# Tuning the minimum direct gap of Ag2CO3 (P2_1/m) by biaxial strain in the (100) plane

This page records a search for the biaxial strain in the (100) plane that brings the minimum direct gap of Ag2CO3 (P2_1/m) to 1.043 eV (tolerance 0.007 eV), using PBEsol as implemented in VASP. Only the following settings can be computed: 0, +1.5, +3 and +4.5 %.

The value obtained at 0 %, the starting point, is 1.176 eV. With the first run at the outermost setting and its value too high, only settings on the opposite side are left to consider. The next run, at +1.5 %, gives 1.135 eV. From a linear estimate based on the last two runs, about +4.9 % is expected to give the target. The calculation is therefore run at +4.5 % and returns 1.039 eV. The result is within the tolerance, so no further runs are needed. The search required three runs in total.

The runs described above are listed below in the order in which they were carried out.

| strain (%) | minimum direct gap (eV) |
|---|---|
| 0 | 1.176 |
| 1.5 | 1.135 |
| 4.5 | 1.039 |